The question is which of 11 crystals that contain bismuth has a degree of spin polarisation near the Fermi level of 83.35 %, within 3.00 %. The degree of spin polarisation near the Fermi level is calculated one candidate at a time with r2SCAN in VASP 6.6.1. Structural relaxation was done separately, using PBE. The following table gives the mean atomic mass of all candidates. These values were available before the search.

| candidate | mean atomic mass (u) |
|---|---|
| GaFe3Bi (R-3m) | 89.2 |
| ScRuBi2O6 (R3) | 66.0 |
| FeIrBi2O6 (P4mm) | 76.2 |
| FeRuBi2O6 (C2/m) | 67.1 |
| VAl2BiO6 (R3) | 41.0 |
| Sc2RuBiO6 (R3) | 49.6 |
| DyPtBi (half-Heusler) | 188.9 |
| CoIrBi2O6 (P4mm) | 76.5 |
| SmCuBiO4 (I4mm) | 69.6 |
| La2RuBiO6 (R3) | 68.4 |
| SrCrPbBiSe6 (F-43m) | 103.0 |

Within crystals that contain bismuth, the mean atomic masses and degrees of spin polarisation near the Fermi level from earlier results mostly move in opposite directions. A higher mean atomic mass thus points to a lower degree of spin polarisation near the Fermi level. This guides which candidate is tried next.

The first candidate is ScRuBi2O6. Its degree of spin polarisation near the Fermi level comes out as 99.99 %. Too high, so we move to a higher mean atomic mass. The candidate is CoIrBi2O6, at 76.5 u. The calculation yields 84.83 %. CoIrBi2O6 gives 84.83 %, which meets the target. Two runs were made in all.